To find which of 12 films with (110) faces reaches a surface energy of 4.6 J/m² within 0.1 J/m², candidates are calculated in turn with r2SCAN in VASP. Previous calculations supply the mean nearest-neighbour distance of all candidates, as shown in the table below.

```
candidate      crystal structure    film  mean nearest-neighbour distance (Å)
ScAlN2(110)               P4/mmm  10.7 Å                                2.081
Cs2IBr(110)               P4/mmm   9.3 Å                                3.770
Cu2AgPt(110)                Pmm2   6.6 Å                                2.590
SiN2(110)                   Pa-3   6.3 Å                                1.595
TiRu(110)              CsCl type  17.2 Å                                2.615
BiVO4(110)              I4_1/amd   7.7 Å                                1.818
TiVCN(110)                P4/mmm   6.2 Å                                2.031
Rb2ICl(110)               P4/mmm   5.8 Å                                3.391
Ac(110)                      fcc   7.8 Å                                3.884
Pb3TeSe2(110)               P2/m   3.8 Å                                2.829
TiAlRu2(110)              P4/mmm   4.3 Å                                2.526
NbAlNi2(110)             Heusler   4.2 Å                                2.418
```

In earlier results for films with (110) faces, candidates with a larger mean nearest-neighbour distance have mostly had a lower surface energy. This is used here to narrow the choice. Starting with ScAlN2(110), we obtain 1.1 J/m². The result lies below the target, so the next choice is SiN2(110), with a smaller mean nearest-neighbour distance of 1.595 Å. This gives 4.6 J/m². The result falls within the tolerance, so this crystal is the one sought, found after two runs.